## On finding a specified band gap among crystals of space group Imm2

Calculations with PBEsol in GPAW are used to find, among 11 crystals of space group Imm2, one with a band gap of 2.7 eV within 0.1 eV. Each calculation treats a single candidate. The structures used here are those obtained earlier by relaxation with r2SCAN.

The table below gives the known mean atomic mass of every candidate.

```
candidate	mean atomic mass (u)
Cd4HgTe5	129
B3SbAsP	43
Ga3SbAsP	73
Al3SbAsP	51
Cd2HgSeS2	95
ZrSi2Ge2C	51
AlIn2SbAs2	88
AlGa2In2P5	55
HfSi2SnO8	40
GaIn2Sb2As	103
Cd3SeS2	80
```

Among crystals of space group Imm2, a higher mean atomic mass has mostly gone with a smaller band gap in earlier results, and the choice is made accordingly.

Starting with GaIn2Sb2As, one obtains 0.0 eV. Since the value is too low, the search moves to a lower mean atomic mass and takes HfSi2SnO8 (40 u), which yields 2.7 eV. Since this crystal matches the target of 2.7 eV, the search concludes with it.